Search over biaxial strain in the (010) plane for a wanted density of ZrTiPb2O6 (Pmm2)

Which biaxial strain in the (010) plane gives ZrTiPb2O6 (Pmm2) a density of 7.895 g/cm³ within 0.008 g/cm³? Runs with PBEsol in ABINIT 10.8.3 answer this. The available settings are limited to 0, +0.5, +1 and +1.5 %.

Run 1 at 0 %: 7.953 g/cm³. The value so far is too high. Since stretching a crystal usually lowers its density, the next setting is +0.5 %, which gives 7.901 g/cm³. The search is complete after two runs, as this result lies within tolerance.